# Search among crystals of space group Pmm2 that contain nitrogen for a wanted density

This search went through 11 crystals of space group Pmm2 that contain nitrogen to find one with a density of 3.55 g/cm³, within 0.20 g/cm³, with the density obtained for each candidate in turn from rev-vdW-DF2 calculations in VASP.

The known mean atomic mass of each candidate is given below.

```json
[
  {"candidate": "SnPbNF", "mean atomic mass (u)": 89.7},
  {"candidate": "AlGaPN", "mean atomic mass (u)": 35.4},
  {"candidate": "Al4B4PN7", "mean atomic mass (u)": 17.5},
  {"candidate": "Al3P5N8", "mean atomic mass (u)": 21.7},
  {"candidate": "AlGaB2N4", "mean atomic mass (u)": 21.8},
  {"candidate": "In3B5N8", "mean atomic mass (u)": 31.9},
  {"candidate": "B3SbN4", "mean atomic mass (u)": 26.3},
  {"candidate": "WMoN2", "mean atomic mass (u)": 77.0},
  {"candidate": "AlBSbN", "mean atomic mass (u)": 43.4},
  {"candidate": "B2PN", "mean atomic mass (u)": 16.7},
  {"candidate": "SiH5CBrN2Cl2", "mean atomic mass (u)": 18.7}
]
```

Among crystals of space group Pmm2 that contain nitrogen, earlier results indicated that the density was mostly higher where the mean atomic mass was higher. The search was guided by this. The first candidate was AlGaPN, whose density came out at 3.84 g/cm³. Since the value was too high, the next candidate had a lower mean atomic mass. This was In3B5N8, with a mean atomic mass of 31.9 u, and it gave 4.58 g/cm³. In3B5N8 did not follow the rule of thumb, and its result ended further from the target. The mean atomic mass therefore did not fully decide the outcome, and we carried on. Because the last result was too high, AlGaB2N4, with a lower mean atomic mass of 21.8 u, was calculated next and gave 3.54 g/cm³. That result matched 3.55 g/cm³ within the tolerance, so the search stopped after three runs.